The task is to determine the biaxial strain in the (0001) plane that brings the mean nearest-neighbour distance of TaMoTe2S2 (P3m1) to 2.552 Å within 0.001 Å. All runs use PBE+D3(BJ) in VASP. Only the settings 0, +0.8, +1.6 and +2.4 % can be run.

The search starts at 0 %, which gives 2.546 Å. Value so far: too low. Known behaviour: stretching a crystal usually moves its atoms apart. Next setting: +0.8 %, result 2.551 Å. The target of 2.552 Å is met within tolerance, and the search stops here.